Finding the share of Ba replaced by Sr that gives Ba (bcc) a chosen entropy at 298 K

The question here is which share of Ba replaced by Sr brings the entropy at 298 K of Ba (bcc) to 62.78 J/(K·mol of atoms), with a tolerance of 0.40 J/(K·mol of atoms). The runs were done with PBEsol in VASP 6.6.1. Runs are possible only at the following settings: 0, 25, 50, 75 and 100 %.

Our first run is at 75 %. It yields 56.81 J/(K·mol of atoms). The value is below the target. Since one run gives no direction, we try 25 % next, which gives 60.84 J/(K·mol of atoms). From the last two runs, a linear estimate places the target at about 1 %. At 0 %, the nearest available setting, we obtain 62.63 J/(K·mol of atoms). The result lies within the tolerance, and the search is done after three runs.

The table below lists every run described above, in the order in which it was made.

| share replaced (%) | entropy at 298 K (J/(K·mol of atoms)) |
|---|---|
| 75 | 56.81 |
| 25 | 60.84 |
| 0 | 62.63 |